Searching point defects in crystals that contain oxygen for a chosen change in volume per atom

Among 14 point defects in crystals that contain oxygen, which one has a change in volume per atom of 6.676 % (within 0.500 %)? We compute candidates singly with HSE06 in the unnamed code.

Earlier calculations give the distance to the site's neighbours of each candidate, as the following table lists.

| candidate | crystal structure | defect | mean distance to neighbours (Å) |
|---|---|---|---|
| TaNO | P2_1/c | 12.5% P | 2.355 |
| LiTaO3 | R3c | Ag-doped, cell of 70 atoms | 1.990 |
| ScTaO4 | P2/c | 12.5% Ir | 1.963 |
| BaTiO3 | Amm2 | As-doped, cell of 40 atoms | 2.393 |
| BaSnO3 | cubic perovskite | 16.7% S | 2.461 |
| LuVO4 | I4_1/amd | 12.5% P | 2.184 |
| ScV2AgO7 | C2 | W-doped, cell of 33 atoms | 1.788 |
| LiNbO3 | R3c | 12.5% Cu | 2.393 |
| PbTiO3 | P4mm | Li-doped, cell of 30 atoms | 2.236 |
| SiO2 | P4_12_12 | Pd-doped, cell of 24 atoms | 1.891 |
| CrIn2TeO8 | Cmmm | N-doped, cell of 24 atoms | 1.651 |
| Ca3SiO | Imma | 12.5% S | 2.590 |
| RuO2 | P4_2/mnm | Pd-doped, cell of 24 atoms | 1.994 |
| TiO2 | I4_1/amd | 10% Pd | 1.968 |

For point defects in crystals that contain oxygen, earlier results link a larger distance to the site's neighbours mostly to a larger change in volume per atom. We pick candidates with this in mind.

First we compute Ag-doped LiTaO3 and find a change in volume per atom of -0.426 %. Too low, so we turn to a larger distance to the site's neighbours and pick As-doped BaTiO3 (2.393 Å). The result is 6.715 %. This meets the target 6.676 %, so this crystal is the one we look for. The search ends after two runs.